**Finding the biaxial strain in the (0001) plane that gives WMoN2 (P3m1) a chosen volume per atom**

Here we look for the biaxial strain in the (0001) plane at which the volume per atom of WMoN2 (P3m1) equals 10.070 Å³, within 0.010 Å³, based on PET-MAD-S 1.6 calculations in UPET. Runs are available only at the following settings: 0, +0.5, +1 and +1.5 %.

The search starts at +1 %, which gives 10.210 Å³.

Going to 0 % is the natural next step, because the value is too high and stretching a crystal usually gives it more volume. The run at 0 % gives 10.073 Å³. This result is close enough to the target of 10.070 Å³, and the search stops after two runs.